Calculations with LDA in Quantum ESPRESSO are used to determine the biaxial strain in the (100) plane at which the volume per atom of AlIn2Sb2As (Imm2) equals 30.324 Å³, within 0.070 Å³. Only a limited set of settings is available for the calculations, namely 0, +1.2, +2.4 and +3.6 %.

The first run, at 0 %, gives 29.392 Å³.

The next setting is fixed by the observation that stretching a crystal usually gives it more volume. As the present value is too low, the run is made at +2.4 %. It gives 30.346 Å³.

The result agrees with the target within the tolerance, so the search is stopped after two runs.